### MoB2 (P6_3/mmc): steering its volume per atom with the strain along [1-100] under uniaxial stress

At which strain along [1-100] under uniaxial stress does the volume per atom of MoB2 (P6_3/mmc) reach 9.060 Å³, to within 0.009 Å³? Calculations with PBEsol in Quantum ESPRESSO 7.5 answer the question. The available runs cover 0, +0.75, +1.5 and +2.25 % and nothing in between.

A first run at 0 % returns 8.998 Å³. So far the result is too low, and stretching a crystal usually gives it more volume. That points the search toward +0.75 %, where the value becomes 9.040 Å³. The last step was in the right direction but too small. Pushing on to +1.5 % gives 9.083 Å³. The search ends without a match. The target, 9.060 Å³, falls between the results for +0.75 % and +1.5 %, two adjacent settings, yet both miss it by more than the tolerance. The nearest result is 9.040 Å³, from +0.75 %. Drawing a straight line between the two results puts the target at roughly +1.10 %.